The biaxial strain in the (0001) plane at which FeNi3 (R-3m) reaches a target maximum atomic spin moment

The aim here is to find the biaxial strain in the (0001) plane that gives FeNi3 (R-3m) a maximum atomic spin moment of 2.37 μB within 0.01 μB. All calculations were done with PBE in SIESTA. Prior to these calculations, the crystal structures were relaxed with PBEsol. Only -2, -1, 0, +1 and +2 % can be used as settings.

At +1 %, the first calculation yields 2.52 μB. The value is too high. Since one run alone does not indicate the direction, I tried +2 % next and obtained 2.55 μB. That moved the result away from the target, so the next run was on the other side, at -1 %. It yields 2.44 μB. A straight line through the last two runs reaches the target at about -2.9 %. The nearest available setting is -2 %, which gives 2.37 μB. The value is within the tolerance, so the search was complete after four runs.